Electron affinity of ZnCdSe2 (R3m) as a function of thickness of a film with (11-20) faces

The aim is to find the thickness of a film with (11-20) faces at which the electron affinity of ZnCdSe2 (R3m) equals 4.163 eV to within 0.040 eV. Calculations were performed with HSE06@PBE in GPAW 26.7.0. All crystal structures were relaxed beforehand with PBE. Within this data set, the setting takes the values 4.2, 8.4, 12.6 and 16.8 Å only.

The first run, at 16.8 Å, gives 4.300 eV. A value that is too high at the very end of the range leaves only the settings on one side to be tried, and the search accordingly moved to 12.6 Å, where the result was 4.188 eV. The deviation from the target of 4.163 eV is within the tolerance, and the search ends after two runs.